Tuning the volume per atom of Co4NiRh (P3m1) by pressure

Task: find the pressure at which the volume per atom of Co4NiRh (P3m1) reaches 10.815 Å³, within 0.010 Å³. Calculations with PBEsol in VASP 6.6.1 answer this. At 0, 2, 4 and 6 GPa a run is possible, and at no other setting.

The first run, at 0 GPa, gives 11.081 Å³. Because pressure lowers the volume per atom, a value that is too high calls for a move toward 2 GPa. There the result is 10.991 Å³. Drawing a straight line through the last two results puts the target at about 5.9 GPa. The run at 6 GPa, the nearest setting, gives 10.820 Å³. Here the search ends, since the result is within the tolerance.